The question addressed here is the thickness of a film with (110) faces needed for the band gap of YScN2 (P4/mmm) to reach 1.40 eV within 0.02 eV. It is answered by HSE06 calculations run in VASP 6.6.1. All calculations start from structures relaxed beforehand with PBEsol. Calculations are available only at 4.7, 7, 9.4 and 11.7 Å.

The search starts at 11.7 Å, where the result is 0.99 eV. A value that is too low at the extreme setting of the range leaves only one direction open. The search continued with 7 Å and obtained 1.10 eV. The last step went in the right direction but not far enough, so the next run is made further on, at 4.7 Å. It gives 1.41 eV. This meets the target 1.40 eV within the tolerance, and no further run is needed.